A Young's modulus of 178 GPa, within 7 GPa, is sought among 8 crystals that contain zinc. The Young's modulus of each candidate is obtained separately from a rigid-ion Morse calculation in LAMMPS 22 Jul 2025. The following table gives, for each candidate, the volume per atom obtained in earlier calculations.

```
candidate           volume per atom (Å³)
MnZn2O3 (Imm2)                      12.4
ZrZnO3 (R-3)                        11.7
Mg2Zn5O7 (R3m)                      11.8
Ca2ZnCoSi4O12 (C2)                  11.2
Ti2MnZnO6 (R3)                      10.8
Mg2Zn3O5 (Cm)                       11.8
Mg5Zn2O7 (I4/mmm)                    9.4
Mg3Zn2O5 (C2/m)                      9.3
```

Earlier results for crystals that contain zinc point to a tendency for the Young's modulus to be lower when the volume per atom is larger, and the search makes use of this.

The search opens with ZrZnO3, for which the result is 130 GPa. To bring the result up, a crystal with a smaller volume per atom is needed, and Ti2MnZnO6, with a volume per atom of 10.8 Å³, gives 183 GPa. This result lies within the tolerance, and the crystal is the one sought.